# Finding the share of Ga replaced by Al for a target density in Ga8Te2Se3S3 (P3m1)

We look for the share of Ga replaced by Al at which Ga8Te2Se3S3 (P3m1) has a density of 4.873 g/cm³. A deviation of up to 0.070 g/cm³ is accepted. The calculations use PET-OMat-S+D3(BJ) in UPET 0.3.1. Calculations are available only at 0, 37.5, 62.5, 75 and 100 %.

The first setting tried is 100 %. The calculation gives 3.394 g/cm³. The first run was made at a setting at one end of the range, and its value was too low, so only settings on one side remain. The next run therefore uses 75 %, which gives 3.752 g/cm³.

The last step went the right way but not far enough. The next run is at 37.5 %, further on. It gives 4.312 g/cm³. The direction was right, but the step was too short. We go further, to 0 %. This gives 4.834 g/cm³. The result lies within the tolerance. The search took four runs in total.

The runs described above are summarized in the next table. Their order is the order in which they were made.

| share replaced (%) | density (g/cm³) |
|---|---|
| 100 | 3.394 |
| 75 | 3.752 |
| 37.5 | 4.312 |
| 0 | 4.834 |